Screening of crystals that contain mercury for minimum direct gap

The search seeks, among 12 crystals that contain mercury, one with a minimum direct gap of 1.2 eV to within 0.1 eV, calculating each candidate in turn with PBE in Quantum ESPRESSO.

The table lists the known mean atomic mass of every candidate.

```json
[
  {"candidate": "Sr2HgP2 (Ibam)", "mean atomic mass (u)": 87.6},
  {"candidate": "SrHgPbSe3 (P-6)", "mean atomic mass (u)": 122.1},
  {"candidate": "Ba3Mg2HgB3O9F3 (R3)", "mean atomic mass (u)": 42.6},
  {"candidate": "Y2ZrHgO6 (P2_1/c)", "mean atomic mass (u)": 56.6},
  {"candidate": "Mg2BeHg2Te5 (R3m)", "mean atomic mass (u)": 109.7},
  {"candidate": "Cd5HgS6 (Cm)", "mean atomic mass (u)": 79.6},
  {"candidate": "Al2HgS4 (spinel)", "mean atomic mass (u)": 54.7},
  {"candidate": "Cd4HgS5 (R3m)", "mean atomic mass (u)": 81.1},
  {"candidate": "ZnCdHgS3 (P3m1)", "mean atomic mass (u)": 79.1},
  {"candidate": "Cu2HgI4 (I-42m)", "mean atomic mass (u)": 119.3},
  {"candidate": "MgCd2HgSe4 (Amm2)", "mean atomic mass (u)": 95.7},
  {"candidate": "Zn4HgTeSe4 (Imm2)", "mean atomic mass (u)": 90.6}
]
```

In earlier results for crystals that contain mercury, those with a higher mean atomic mass mostly showed a smaller minimum direct gap. Candidates are chosen with this in mind.

The first calculation, of Cd5HgS6, yields 0.7 eV. To raise the result, Al2HgS4, with a lower mean atomic mass of 54.7 u, is calculated next: 1.2 eV. It is thus the crystal sought, found after two runs.